Point defects in crystals that contain gallium: looking for a chosen maximum gap near the Fermi level

This search covers 11 point defects in crystals that contain gallium. The goal is a maximum gap near the Fermi level of 0.79 eV within 0.10 eV, and we calculate candidates one at a time using PBE in VASP 6.6.1. Earlier calculations give the distance to the site's neighbours of each candidate, listed below.

| candidate | crystal structure | defect | mean distance to neighbours (Å) |
|---|---|---|---|
| AlGaAg2O4 | P-3m1 | Zn-doped, cell of 32 atoms | 2.0830 |
| Al4GaInN6 | Cm | 8.33% S | 2.3240 |
| GaInP2 | P3m1 | 11.1% Cd | 2.5814 |
| Al2Ga2SnO8 | C2/m | 6.25% P | 2.3432 |
| Al2GaN3 | Cm | Ti-doped, cell of 36 atoms | 2.0022 |
| Ga2Se3 | Cc | 25% Si | 2.3781 |
| Ga8AsP7 | F-43m | 14.3% Si | 2.3951 |
| GaAlSb2 | R3m | 14.3% Zn | 2.6566 |
| AlGaSbAs | P3m1 | 11.1% Si | 2.4488 |
| GaAlN2 | Cm | B-doped, cell of 32 atoms | 1.6930 |
| LiGaAsI | R3m | 25% Cd | 2.8484 |

In earlier results for point defects in crystals that contain gallium, the ones whose distance to the site's neighbours is larger mostly have a maximum gap near the Fermi level that is smaller, so the distance to the site's neighbours is a useful guide here.

The first candidate is Ga2Se3 with 25% Si, and its maximum gap near the Fermi level comes out as 0.42 eV. Too low a value calls for a smaller distance to the site's neighbours. The candidate Al2Ga2SnO8 with 6.25% P, with 2.3432 Å, is calculated next and gives 0.81 eV. This crystal meets the requirement, which finishes the search after two runs.